This search looks for the biaxial strain in the (001) plane that brings the band gap of Si3GeSn2N8 (Pm) to 1.921 eV, to within 0.020 eV, using LDA in CP2K. These calculations started from structures already relaxed with PBEsol. Because runs can only be performed at 0, +1.2, +2.4 and +3.6 %, the question comes down to choosing among these settings.

The search begins at 0 %, where the result is 2.144 eV.

The search began at the edge of the range, where the result turned out too high. That narrowed the options to settings on one side only, and the following run, with +1.2 %, gives 2.044 eV.

A straight line through the last two runs reaches the target at about +2.7 %. The nearest available setting is +2.4 %, which gives 1.909 eV.

That is within the tolerance, so the search ends there, after three runs.